### Fe3Co3Ni4Pd2 (Cm): setting the volume per atom by varying the strain along [100] under uniaxial stress

The aim is to find the strain along [100] under uniaxial stress that brings the volume per atom of Fe3Co3Ni4Pd2 (Cm) to 11.636 Å³, with a tolerance of 0.010 Å³. Runs were done with SevenNet-l3i5 in SevenNet 0.13.0. Only a fixed set of settings can be used for the runs, namely 0, +1.2, +2.4 and +3.6 %.

The initial run was done at 0 % and yields 11.562 Å³. The value so far is too low. Since stretching a crystal usually gives it more volume, the next run uses +1.2 %, which gives 11.614 Å³. The change was in the right direction but too small, so the next run was made further on, at +2.4 %. This gives 11.670 Å³. The search ends without a match. The settings +1.2 % and +2.4 % are neighbours and bracket the target of 11.636 Å³, yet both results lie outside the tolerance. +1.2 % comes closest, giving 11.614 Å³, and linear interpolation places the target at about +1.7 %.